This section searches for the biaxial strain in its plane that brings the minimum direct gap of ZnHgBr4 (single layer) to 2.15 eV, within 0.01 eV. All runs use PBE in CP2K 2026.2. Only the settings 0, +1.2, +2.4 and +3.6 % are open to us for calculations.

The search starts at 0 %, where the result is 2.19 eV.
I start at one end of the range, and the result is too high. This leaves settings on one side only. With +1.2 %, the value becomes 2.15 eV.
This lies within the tolerance of the target, so the search ends after two runs.